### Finding the pressure that gives Zr4GeO10 (I4/mmm) its wanted mean nearest-neighbour distance

The aim is to find the pressure at which Zr4GeO10 (I4/mmm) attains a mean nearest-neighbour distance of 2.1293 Å, to within 0.0020 Å. Calculations with r2SCAN+rVV10 in VASP 6.6.1 provide the answer. Only the settings 0, 4, 8, 12 and 16 GPa enter the calculations, so the answer must come from among them.

A first run at 0 GPa returns 2.1703 Å. The search now has a value that is too high. Because pressure usually brings the atoms closer together, it turns to 8 GPa, and this run produces 2.1481 Å. The two most recent runs define a straight line that meets the target at about 14.8 GPa. The run at 16 GPa, the nearest available setting, gives 2.1287 Å. This is within the tolerance of the target value, so the search ends.